Which of 10 crystals that contain antimony has an effective electron mass of 0.132 mₑ, within 0.030 mₑ? To find out, the effective electron mass was calculated for one candidate after another with PBEsol in VASP.

The band gap of each candidate is already known from earlier calculations and is listed in the table below.

```
candidate            band gap (eV)
AlIn4SbAsP3 (P1)              0.55
K2Li8NbSbO10 (P1)             3.62
Al3InSbAsP2 (Pm)              0.63
TaAl2SbO8 (P2)                3.18
BiSbS3 (Cc)                   0.46
CsRbAgSbCl6 (F-43m)           1.11
Ga2In2SbP3 (Fmm2)             0.31
Cs2Mg2SbP (P4mm)              0.92
Na2BiSbO6 (R3)                0.73
Al7GaSb4As4 (Cm)              0.43
```

Earlier results for crystals that contain antimony show that those with a larger band gap mostly have a larger effective electron mass, and this was used to guide the choice of candidates.

1. The first candidate is CsRbAgSbCl6, and its effective electron mass comes out as 0.349 mₑ.
2. Since the result is too high, I moved to Ga2In2SbP3, whose band gap is smaller at 0.31 eV, and this gives 0.045 mₑ.
3. Based on a straight line through the last two results, the band gap needed is about 0.54 eV. The closest remaining candidate is AlIn4SbAsP3 (0.55 eV), giving 0.047 mₑ.
4. As this is too low, a crystal with a larger band gap was needed, and Cs2Mg2SbP, at 0.92 eV, gives 0.345 mₑ.
5. The last two results give a linear estimate of about 0.66 eV for the band gap. Among those left, Al3InSbAsP2 comes nearest at 0.63 eV, and its result is 0.153 mₑ.

The result is within the tolerance of the target, which means this is the crystal being looked for. The search took five runs.